At which biaxial strain in the (110) plane does the density of BaSrTi2O6 (P4/mmm) come to 5.61 g/cm³, within 0.01 g/cm³? This is answered with calculations using PBE in VASP. The choice is limited to -3, -2, -1 and 0 %, because runs were possible only at these settings.

The search begins at -3 %, and the result there is 5.69 g/cm³. Up to this point the value was too high. It is known that stretching a crystal usually lowers its density, so the search moved to -1 % and obtained 5.53 g/cm³. From a straight line through the last two runs, the target should be reached near -2.0 %. The run at -2 %, the nearest available setting, gives 5.61 g/cm³. The result lies close enough to 5.61 g/cm³ to count as a match, and the search stopped here.